The question addressed here is which of 10 crystals that contain selenium reaches a band gap of 1.86 eV, allowing a deviation of 0.05 eV. Candidates were calculated singly with LDA in VASP.

For each candidate, the formation energy has already been calculated. These values are collected below.

```
candidate    structure  formation energy (eV/atom)
NbWTe2Se2         P3m1                      -0.477
Zn6Te4SeS           P3                      -0.485
Mg2Zn3Te4Se       Imm2                      -0.614
Mg3ZnSe4          P3m1                      -1.083
Ge2Se3S           P3m1                      -0.185
CaMoSe2Cl        I-4m2                      -0.939
SnSe2             Pa-3                      -0.207
MnSe2             Pa-3                      -0.366
K2PtSeS           Pmmm                      -0.994
Mg2CdHg2Se5      I-4m2                      -0.671
```

Among crystals that contain selenium, a higher formation energy has in earlier results mostly gone together with a smaller band gap, and the search makes use of this. The search begins with MnSe2, which gives 0.00 eV. The next candidate is Mg3ZnSe4, selected for its lower formation energy of -1.083 eV/atom, since the previous value was too low. Its result is 1.87 eV. Since the value is within the tolerance, this crystal is identified as the one sought, and no further candidates need to be examined.